Using vdW-DF-cx in SIESTA 5.4.2, we calculated the Fermi velocity of one candidate at a time, looking among 8 crystals of three elements for a value of 2.9 ×10⁵ m/s within 0.1 ×10⁵ m/s. The calculations started from structures that had been relaxed with PBE. We already had the mean atomic mass for all candidates, as shown in the table.

| candidate | structure | mean atomic mass (u) |
|---|---|---|
| AlCu2Pt | Cmmm | 87 |
| HfTiN2 | P-6m2 | 64 |
| TaNbC2 | R-3m | 74 |
| TaNbB2 | R-3m | 74 |
| ZrHfN2 | P-6m2 | 74 |
| TaSiGe | I4mm | 94 |
| Ni2SiGe | Pmm2 | 55 |
| LaNiC2 | Amm2 | 55 |

The choice was guided by earlier results for crystals of three elements: among them, a higher mean atomic mass mostly came with a higher Fermi velocity.

A first run was made for AlCu2Pt, giving 6.6 ×10⁵ m/s. The last value exceeded the target, so LaNiC2, with its lower mean atomic mass of 55 u, was calculated next, giving 2.9 ×10⁵ m/s. The result was within the tolerance of the target, which identified this crystal as the one sought.